Which of 11 crystals that contain magnesium has an elastic constant C12 of 26.14 GPa, within 3.00 GPa? We calculate the elastic constant C12 for one candidate at a time, with PET-OMat-S in UPET 0.3.1. The table below shows the mean nearest-neighbour distance for each candidate, taken from earlier calculations.

```
candidate   structure  mean nearest-neighbour distance (Å)
Y4MgScRu2        R-3m                               3.0502
MgAg        CsCl type                               2.8872
Mg5Co9As7         P-6                               2.4066
CaMg4Sc         P-6m2                               3.1172
MgSiN2           P3m1                               1.7953
MgHgS2          P-4m2                               2.5017
Mg4MoN4         P-43m                               2.0967
Mg3Hg3SeS5       P3m1                               2.5243
MgPb2SeS2       P-3m1                               2.8672
MgTiIn2S6          R3                               2.4853
MgHg5S6          P3m1                               2.5643
```

For crystals that contain magnesium, earlier results link the two properties: when the mean nearest-neighbour distance is larger, the elastic constant C12 is mostly lower. We choose candidates with this in mind. We start with MgSiN2. The result is 96.94 GPa. Too high. MgPb2SeS2 has a larger mean nearest-neighbour distance, 2.8672 Å. Its result is 36.28 GPa. A straight line through the two latest results points to a mean nearest-neighbour distance near 3.0464 Å. The remaining candidate closest to this is Y4MgScRu2 (3.0502 Å). The calculation yields 61.14 GPa. The rule of thumb fails for Y4MgScRu2. Its value moves the wrong way. The mean nearest-neighbour distance explains only part of the trend. The search continues. We need a lower value, so we move to a larger mean nearest-neighbour distance. CaMg4Sc has 3.1172 Å and gives 24.42 GPa. This is the crystal we are looking for, so the search ends.